We sought the pressure at which the mean nearest-neighbour distance of Ni6Si2Ge (P-6) reached 2.309 Å to within 0.002 Å, using r2SCAN calculations in the unnamed plane-wave code. Only the settings 0, 5, 10, 15 and 20 GPa were accessible to the calculations.

The first run, at 0 GPa, gave 2.320 Å.

10 GPa came next and gave 2.302 Å. It was chosen because the value had been too high and pressure usually brings the atoms closer together.

A straight line through the last two runs reached the target at about 6.1 GPa. The nearest available setting was 5 GPa, which gave 2.310 Å.

The value was within the tolerance, which ended the search.